### Lattice parameter a of ScInN2 (P2/m) as a function of share of Sc replaced by Al

Which share of Sc replaced by Al brings the lattice parameter a of ScInN2 (P2/m) to 5.55 Å? We accept results within 0.01 Å. Each run is done with VASP at the PBEsol level. Runs can be done at 0, 33.3, 66.7 and 100 % and nowhere else. Any answer has to come from one of these settings.

At 33.3 %, the first calculation gives 5.52 Å. This is too low. One run does not show which way to go, so we try 100 % next. It gives 5.42 Å. The last two runs suggest, by a straight line, a setting of about 13 %. The closest we can use is 0 %. It gives 5.55 Å. That is within the tolerance of the target. The search ends here.

Here is the full list of runs. The order is the order in which they were made.

\begin{tabular}{lr}
\hline
share replaced (\%) & a (Å) \\
\hline
33.3 & 5.52 \\
100 & 5.42 \\
0 & 5.55 \\
\hline
\end{tabular}